This section searches 14 films with (001) faces for an electron affinity of 1.77 eV, within 0.10 eV. Calculations are done individually with VASP, using HSE06. The crystal structures had been relaxed with PBE before these calculations. Values of band gap for each candidate, from earlier calculations, are listed below.

| candidate | crystal structure | film | band gap (eV) |
|---|---|---|---|
| ZrTiO4(001) | – | 8 Å, O at the surface | 3.952 |
| HfO2(001) | I4_1/amd | 5.3 Å | 5.108 |
| HfSi2O6(001) | – | 8 Å, Hf at the surface | 2.148 |
| CsI3(001) | Pnma | 15.7 Å | 2.826 |
| Hg2As3I(001) | C2/c | 4.2 Å | 1.975 |
| LiCl(001) | rock salt | 10.3 Å | 7.039 |
| TlI(001) | rock salt | 10.7 Å | 3.193 |
| ScAlO3(001) | Pnma | 9.9 Å | 5.140 |
| Si(001) | diamond | 9.6 Å, H-capped | 2.019 |
| OsS2(001) | Pa-3 | 11.3 Å | 1.156 |
| CsCl(001) | rock salt | 14.2 Å | 5.761 |
| Li2HIO(001) | Pnma | 6.6 Å | 4.910 |
| SnSe(001) | rock salt | 9.1 Å | 0.685 |
| AlPO4(001) | P2_1 | 4.5 Å | 7.311 |

Among films with (001) faces, a larger band gap has mostly been found together with a smaller electron affinity in earlier results. This trend is used to select candidates.

First run: SnSe(001), with an electron affinity of 3.71 eV.

Since the value is above the target, ZrTiO4(001) is chosen next for its larger band gap of 3.952 eV. It yields 3.25 eV.

The result exceeds the target. The next candidate has a larger band gap: LiCl(001) (7.039 eV), which gives 1.04 eV.

The linear estimate is a band gap of about 6.019 eV. Among the candidates not yet calculated, CsCl(001) is closest with 5.761 eV. It gives 0.96 eV.

The result for CsCl(001) does not follow the trend in band gap. The search is continued with this in mind. Since the value is below the target, HfO2(001) is chosen next for its smaller band gap of 5.108 eV. It yields 1.78 eV.

With this result the target of 1.77 eV is met. This is the crystal sought.